# Matching a wanted formation energy among crystals that contain manganese

The goal is a crystal with a formation energy of -1.992 eV/atom, within 0.090 eV/atom, from a pool of 10 crystals that contain manganese. Calculations with PBE, run in Quantum ESPRESSO, check the candidates one by one. Earlier calculations supply one number per candidate, the mean nearest-neighbour distance:

```
candidate           mean nearest-neighbour distance (Å)
MnCo4Ni3 (P-4m2)                                  2.478
MnCrTe2 (P4/mmm)                                  2.874
HfVMnOs (F-43m)                                   2.674
MnCoCuPd (Pmm2)                                   2.538
Mn2Au (I4/mmm)                                    2.714
MnCoNi3Pd3 (P-4m2)                                2.572
VMnO4 (P2_1/c)                                    1.893
Sr2MnCoO6 (P4/mmm)                                2.064
MnTlNi2 (Heusler)                                 2.656
MnSi (P2_13)                                      2.279
```

A pattern from earlier results for crystals that contain manganese helps here: those whose mean nearest-neighbour distance is larger mostly have a formation energy that is higher.

We begin with MnCrTe2. Its formation energy comes out as -0.016 eV/atom.

Since the result is too high, the search turns to Sr2MnCoO6, whose mean nearest-neighbour distance is smaller at 2.064 Å. Its result is -1.971 eV/atom.

The value lies within the tolerance, which makes this crystal the answer to the search.